Searching among crystals of space group R3m that contain platinum for a target minimum optical phonon frequency

The aim is to find which of 10 crystals of space group R3m that contain platinum has a minimum optical phonon frequency of 52 cm⁻¹, within 2 cm⁻¹. The minimum optical phonon frequency is calculated for one candidate at a time with PET-MAD-S 1.6 in UPET.

The mean atomic mass is already known for each candidate and is listed in the table below.

| candidate | mean atomic mass (u) |
|---|---|
| Sr2LiPt | 94 |
| Sr2ZnPt | 109 |
| Sr2HgPt | 143 |
| SrZrPt2Bi2 | 164 |
| CdPtAs2 | 114 |
| Sr2CdPt | 121 |
| Ti2Pt2SiGe | 98 |
| Pt4Te3SeS4 | 114 |
| Hg3Pt2Sn | 185 |
| Ga3Pt2Sn | 120 |

The next candidate was chosen using a trend from earlier results for crystals of space group R3m that contain platinum: a higher mean atomic mass mostly goes with a lower minimum optical phonon frequency.

The first candidate is Sr2CdPt, and its minimum optical phonon frequency comes out as 65 cm⁻¹. Since the value is too high, the next candidate is Sr2HgPt, with a higher mean atomic mass of 143 u. Its result is 51 cm⁻¹. This crystal meets the target within the tolerance, which ended the search after two runs.